The aim is to identify, among 11 crystals that contain calcium, a crystal with a mean nearest-neighbour distance within 0.040 Å of 1.948 Å. The mean nearest-neighbour distance is obtained with PET-OMat-S in UPET 0.3.1 for a single candidate at a time. As a guide, the table below gives the mean atomic mass, which is known for every candidate:

```
candidate           mean atomic mass (u)
BaCaTi2O6 (P4/mmm)                 36.91
Ca3CS (Pm-3m)                      32.86
CaY2Te2Se2 (P2/m)                  90.15
CaMgFe4O8 (R3m)                    29.70
CaAlAgAs2 (Pmmm)                   64.95
CaZrSi2Sn2 (Imm2)                  70.82
CaLiAlF6 (P-31c)                   20.89
CaI2 (Pnnm)                        97.96
SrCaN (P2/m)                       47.24
SrCaTaRuO6 (F-43m)                 50.57
Ca2Hf2S3O3 (Fmm2)                  58.13
```

For crystals that contain calcium, previous results indicate that the mean nearest-neighbour distance is mostly larger where the mean atomic mass is higher. The choice of the next candidate is based on this trend.

The first calculation concerns SrCaTaRuO6, and the result is 2.152 Å. Since the value is too high, BaCaTi2O6 is calculated next, its mean atomic mass (36.91 u) being lower. The result is 2.123 Å. This is too high, so a crystal with a lower mean atomic mass is taken next: CaMgFe4O8, whose mean atomic mass is 29.70 u. It gives 2.006 Å. According to a linear estimate, a mean atomic mass of approximately 26.13 u should meet the target. The nearest of the remaining crystals is CaLiAlF6, whose mean atomic mass is 20.89 u, and the calculation gives 1.907 Å. The search ends without a match. From the results so far and the rule that guided the search, the wanted crystal should have a mean atomic mass between 20.89 u and 29.70 u. None of the untried candidates falls in that range. The closest result was that of CaLiAlF6, at 1.907 Å.